You want to know what pressure brings the mean nearest-neighbour distance of Ba2ZrTiO6 (P4/mmm) to 2.1520 Å, give or take 0.0010 Å. I find out with PBEsol in VASP. I can run the calculations at 0, 2, 4, 6 and 8 GPa and at no other settings.

At 0 GPa, the first run comes out at 2.1749 Å.

At this point the result is too high, and pressure usually brings the atoms closer together. That points to 2 GPa, and the run there gives 2.1670 Å.

A straight line through the last two results points to about 5.8 GPa. I run 6 GPa, the closest setting available, and it gives 2.1525 Å.

That result is close enough to 2.1520 Å, and the search ends after three runs.